Finding a crystal with the wanted band gap among crystals that contain indium

We look for a crystal with a band gap of 1.9 eV, give or take 0.1 eV, among 8 crystals that contain indium. The band gap is computed for one candidate after another, with G0W0@PBE in VASP 6.6.1. Before these calculations, all structures were relaxed with PBEsol.

The mean atomic mass of each candidate is known beforehand and is shown below.

```json
[
  {"candidate": "InAlN2 (R-3m)", "mean atomic mass (u)": 42.5},
  {"candidate": "Al3InN4 (Pm)", "mean atomic mass (u)": 31.5},
  {"candidate": "ScGa2InO6 (R3)", "mean atomic mass (u)": 39.5},
  {"candidate": "Ga3InP4 (P-43m)", "mean atomic mass (u)": 56.0},
  {"candidate": "YAl2Ga2InP6 (Cm)", "mean atomic mass (u)": 48.6},
  {"candidate": "ScAlInN3 (P3m1)", "mean atomic mass (u)": 38.1},
  {"candidate": "AlGa2InAsP3 (Pm)", "mean atomic mass (u)": 56.1},
  {"candidate": "Al2InB3N6 (P31m)", "mean atomic mass (u)": 23.8}
]
```

Among crystals that contain indium, a higher mean atomic mass has mostly gone with a smaller band gap in earlier results. We use that to guide the choice. We start with Al3InN4, which gives a band gap of 3.5 eV. The value lies above the target, and YAl2Ga2InP6, whose mean atomic mass of 48.6 u is higher, is tried next. The result is 2.0 eV. This is the crystal we were looking for, so the search stops here.